For Zn2Hg3Te4Se (R3m), the biaxial strain in the (0001) plane was sought at which the volume per atom equalled 29.237 Å³ to within 0.030 Å³. All runs used PET-OMAD-S+D3(BJ) in UPET. Only the settings -1.5, -1, -0.5 and 0 % were available for runs.

The starting point was 0 %. The result was 29.622 Å³. The last result was too high. The next setting, -1 %, was chosen on the side indicated by the fact that stretching a crystal usually gives it more volume. It gave 29.256 Å³. This satisfied the target value, 29.237 Å³, within the tolerance. The search was stopped after two runs.